The task: among 9 crystals with the half-Heusler structure, find one with a minimum optical phonon frequency of 233.3 cm⁻¹, give or take 6.0 cm⁻¹. Each candidate is calculated separately with PBE, using Quantum ESPRESSO. We start from the mean nearest-neighbour distance of the candidates, which earlier calculations provide:

\begin{tabular}{lr}
\hline
candidate & mean nearest-neighbour distance (Å) \\
\hline
MnPtSb & 2.6979 \\
ScTlGe & 2.9480 \\
MgNiBi & 2.7165 \\
ScPtSb & 2.7656 \\
CoMoSi & 2.4015 \\
TiPtSn & 2.6955 \\
LiHgP & 2.6673 \\
KAgO & 2.6542 \\
HfPtSi & 2.6462 \\
\hline
\end{tabular}

For crystals with the half-Heusler structure, earlier results show the mean nearest-neighbour distance and the minimum optical phonon frequency mostly moving in opposite directions, so a larger mean nearest-neighbour distance suggests a lower minimum optical phonon frequency. That guides our choice.

Starting with KAgO, we get 64.4 cm⁻¹.

This is too low, so a crystal with a smaller mean nearest-neighbour distance is chosen next: CoMoSi, with a mean nearest-neighbour distance of 2.4015 Å. It gives 260.4 cm⁻¹.

Too high a result points to a larger mean nearest-neighbour distance, and HfPtSi, at 2.6462 Å, is calculated next, yielding 176.4 cm⁻¹.

The search ends without finding a suitable crystal. By our rule and the values computed so far, the mean nearest-neighbour distance should lie between 2.4015 Å and 2.6462 Å, yet none of the remaining candidates falls there. The closest result was for CoMoSi, which gave 260.4 cm⁻¹.